# Finding the biaxial strain in its plane that gives GeSnSe2 (single layer) a target band gap

At which biaxial strain in its plane does the band gap of GeSnSe2 (single layer) reach 0.80 eV, within 0.02 eV? Calculations with PBEsol in GPAW 26.7.0 answer this. The available settings are 0, +1, +2 and +4 %. Runs at other settings are not possible.

At +1 %, the first calculation gives 0.93 eV. The result lies above the target, and a single run gives no direction. The run at 0 % gives 0.79 eV. This meets the target 0.80 eV within the tolerance. The search ends here, after two runs. By interpolation, the setting for exactly 0.80 eV is about +0.07 %.